# Finding the biaxial strain in the (001) plane that gives Mg2Sn2PbS5 (I4/mmm) the wanted density

Question: which biaxial strain in the (001) plane brings the density of Mg2Sn2PbS5 (I4/mmm) to 4.79 g/cm³, within 0.01 g/cm³? We use PET-OMat-S calculations in UPET 0.3.1 to find out. Only the settings -1, 0, +1 and +2 % can be used for the runs.

We start at 0 %. The result is 4.71 g/cm³. With -1 % we get 4.78 g/cm³. We chose this setting because the last value was too low and stretching a crystal usually lowers its density. The result is within the tolerance. The search is done.